**Target phonon-limited electron mobility at 300 K of ZnTe (zinc blende) reached through the strain along [110] under uniaxial stress**

At which strain along [110] under uniaxial stress does the phonon-limited electron mobility at 300 K of ZnTe (zinc blende) come to 1268 cm²/(V s), within 3 cm²/(V s)? This is determined with r2SCAN in VASP. For the mobility, the bands were fitted to HSE06 in VASP, and the electron–phonon couplings come from a GGA in Quantum ESPRESSO. Calculations are available for -2.4, -1.2, 0, +1.2 and +2.4 % only.

The search is started at 0 %, which gives 1232 cm²/(V s). Too low a value is obtained, so a second run is made at -1.2 % to establish the direction. The result is 1259 cm²/(V s). Since the last step fell short, the setting is moved further in the same direction, to -2.4 %. This yields 1267 cm²/(V s). This result lies within the tolerance, so no further runs are made.